Finding the number of layers at which PtTeSe (P3m1) reaches a target mean nearest-neighbour distance

Calculations with r2SCAN+D3(BJ)-ATM in the unnamed plane-wave code are used to determine the number of layers at which the mean nearest-neighbour distance of PtTeSe (P3m1) equals 2.5987 Å, within a tolerance of 0.0005 Å. Calculations can be carried out only at the following settings: 1, 2, 3 and 4 layers.

The first run, at 1 layer, gives 2.5900 Å. An extreme setting was tried first. Its result falls short of the target, which leaves settings on one side only. Next: 3 layers, with 2.5986 Å. The result falls within the tolerance, and the search stops after two runs.